**Finding a wanted band gap among crystals of space group I-4**

We search 14 crystals of space group I-4 for one with a band gap of 1.19 eV, within 0.10 eV. Each candidate is calculated in turn with PBEsol in VASP 6.6.1. Here are the mean nearest-neighbour distances of the candidates, from calculations done before.

| candidate | mean nearest-neighbour distance (Å) |
|---|---|
| Zr2HfSiO8 | 1.88 |
| CdCuAgSiSe4 | 2.40 |
| CaGaInTe4 | 2.73 |
| CaMgW2Se8 | 2.42 |
| Na2HgI4 | 2.89 |
| MoSnSe4 | 2.40 |
| AlAg2BS4 | 2.12 |
| In2CuAuTe4 | 2.64 |
| Li8PH2N | 1.96 |
| Al2CuAuS4 | 2.29 |
| MgAu2SnS4 | 2.45 |
| ZrHfSn2O8 | 2.01 |
| Cu2GePbS4 | 2.35 |
| Au2SnPbTe4 | 2.78 |

Earlier results for crystals of space group I-4 show that those with a larger mean nearest-neighbour distance mostly have a smaller band gap. This guides the choice of candidates.

For MoSnSe4, the first candidate, the band gap is 0.00 eV. We need a higher value, so we choose AlAg2BS4 with its smaller mean nearest-neighbour distance of 2.12 Å. It gives 2.02 eV. From the last two results, a linear estimate suggests a mean nearest-neighbour distance of about 2.24 Å. We take Al2CuAuS4, the nearest remaining crystal at 2.29 Å, and get 1.23 eV. This is the crystal we were after, which ends the search after three runs.